We want the biaxial strain in the (0001) plane that brings the density of TiB2 (P6/mmm) to 4.55 g/cm³, to within 0.02 g/cm³. Calculations with WC in SIESTA are used to find it. Runs are limited to -4.5, -3, -1.5 and 0 %, and no other setting can be chosen.

The search begins with a run at −1.5 %, which gives 4.65 g/cm³. So far the result is too high, and stretching a crystal usually lowers its density. The search therefore moves to 0 %, on the side that corrects this, and obtains 4.55 g/cm³. That is close enough to 4.55 g/cm³ to fall within the tolerance, and the search stops after two runs.